Goal: find the pressure that brings the density of TiNiSi4 (F222) to 5.10 g/cm³ within 0.03 g/cm³, using PET-OMat-S calculations in UPET. Runs are available only at 0, 5, 10 and 20 GPa.

A first calculation at 10 GPa yields 4.85 g/cm³.

Status: the value is too low. From physics, pressure raises the density. I therefore ran 20 GPa next, which returned 5.10 g/cm³. The result is within tolerance of the target, so no further runs are needed. Total: two runs.